# Going through crystals that contain boron to match an elastic constant C33

The goal is to find, among 13 crystals that contain boron, one with an elastic constant C33 of 512 GPa to within 20 GPa. We compute the elastic constant C33 candidate by candidate, using PET-OMAD-S in UPET 0.3.1. So we start from what earlier calculations give for the formation energy of each candidate:

```json
[
  {"candidate": "AlBN2", "structure": "P-4m2", "formation energy (eV/atom)": -1.09},
  {"candidate": "BP", "structure": "wurtzite", "formation energy (eV/atom)": -0.43},
  {"candidate": "In2BP3", "structure": "P3m1", "formation energy (eV/atom)": 0.11},
  {"candidate": "GaInBP3", "structure": "P3m1", "formation energy (eV/atom)": -0.03},
  {"candidate": "B2PN", "structure": "P3m1", "formation energy (eV/atom)": -0.35},
  {"candidate": "V3B3N8", "structure": "P-6", "formation energy (eV/atom)": -0.72},
  {"candidate": "Al2GaInBAs5", "structure": "R3m", "formation energy (eV/atom)": -0.12},
  {"candidate": "InB3P4", "structure": "R3m", "formation energy (eV/atom)": -0.16},
  {"candidate": "Al2GaInBN5", "structure": "R3m", "formation energy (eV/atom)": -0.68},
  {"candidate": "AlB2SbP2", "structure": "P3m1", "formation energy (eV/atom)": -0.01},
  {"candidate": "Ga2BSb3", "structure": "P3m1", "formation energy (eV/atom)": 0.17},
  {"candidate": "Mg3TiB8", "structure": "P6/mmm", "formation energy (eV/atom)": -0.34},
  {"candidate": "WB", "structure": "I4_1/amd", "formation energy (eV/atom)": -0.41}
]
```

Going by earlier results for crystals that contain boron, those whose formation energy is higher mostly have an elastic constant C33 that is lower. That steers the next pick.

We start with GaInBP3, whose elastic constant C33 comes out as 206 GPa. This undershoots. The search turns to Al2GaInBN5, whose formation energy is lower at −0.68 eV/atom. The result is 455 GPa. A straight line through the last two results puts the target at a formation energy of about −0.83 eV/atom. Of the candidates left, V3B3N8 is nearest, at −0.72 eV/atom, and gives 272 GPa. Here the rule of thumb fails, since V3B3N8 ends up further from the target, so something besides the formation energy plays a part. We're below the target, so we pick AlBN2, whose formation energy of −1.09 eV/atom is lower. That gives 496 GPa. That matches 512 GPa, so the search ends here after four runs.